Finding the biaxial strain in the (001) plane at which ZrMoC2 (P4/mmm) reaches a wanted in-plane stress

Here I determine the biaxial strain in the (001) plane at which ZrMoC2 (P4/mmm) reaches an in-plane stress of 4.919 GPa, within 1.000 GPa, by calculation with PBEsol in GPAW 26.7.0. Only the following settings can be computed: -1.5, -0.75, +0.75 and +1.5 %.

A first run at +1.5 % yields 9.753 GPa.

The result is too high. I know that more stretching needs more tensile stress, so the next setting is +0.75 %. It gives 5.092 GPa.

I am now within the tolerance of the target and stop after two runs.